The question is at which biaxial strain in the (001) plane the density of GeO2 (rutile) reaches 6.238 g/cm³, within 0.010 g/cm³, and PBEsol calculations in Quantum ESPRESSO 7.5 are used to find it. The calculations can only be done at -3.6, -2.4, -1.2 and 0 %, not at values in between.

At −2.4 %, the first result is 6.335 g/cm³. The value so far is too high, and since stretching a crystal usually lowers its density, the next setting to try is 0 %, which gives 6.135 g/cm³. Drawing a straight line through the two most recent points puts the target near −1.2 %, so the next run is at −1.2 %, the closest setting available, and it yields 6.235 g/cm³. That meets the target within the tolerance, so we can stop here.